Our aim was to tune the biaxial strain in the (001) plane until the strain normal to the plane of SiGe3O8 (P2) came within 0.060 % of -0.586 %. All runs were done in VASP with r2SCAN. The runs were limited to -1, -0.5, +0.5 and +1 %, so no other settings were available to us.

The first run, at +0.5 %, gives -0.320 %. Our current value is too high. From physics we expect that a crystal that is stretched in a plane usually gets thinner across it. Following that, we chose +1 %, and it gave -0.618 %. We stopped here, since this result is within the tolerance. In total the search took two runs. If we interpolate between our runs, the value would be exactly -0.586 % at roughly +0.946 %.